Using PET-MAD-S 1.6 in UPET 0.3.1, we calculate the density of 13 crystals of space group P2/m one by one until a value of 9.17 g/cm³, within 0.20 g/cm³, turns up.

The table below gives the known mean atomic mass of every candidate.

| candidate | mean atomic mass (u) |
|---|---|
| ZrHfRu2N4 | 65.99 |
| YAl2InN4 | 39.21 |
| Hf2TiNbN4 | 69.22 |
| GeSn3O8 | 46.40 |
| TiRu2WO8 | 46.82 |
| Ti2NbSi2Ge | 52.91 |
| ZrTi2MoC4 | 41.37 |
| Cu2PdPtO4 | 61.57 |
| BaCaGa2Bi2 | 122.47 |
| WSiGe4O8 | 45.03 |
| BaSiF6 | 34.93 |
| YSc2Al3N6 | 28.65 |
| NbVMo2O8 | 38.65 |

For crystals of space group P2/m, earlier results show that the density is mostly higher where the mean atomic mass is higher. We let this guide the search.

Candidate one: BaSiF6. Result: 4.24 g/cm³.

That's too low, so next is a crystal with a higher mean atomic mass: ZrHfRu2N4, at 65.99 u. It gives 10.37 g/cm³.

A linear estimate based on the last two results gives a mean atomic mass of about 59.91 u. The closest remaining candidate, Cu2PdPtO4 with 61.57 u, gives 9.14 g/cm³.

The result is close enough to 9.17 g/cm³, so we have found the crystal we were after.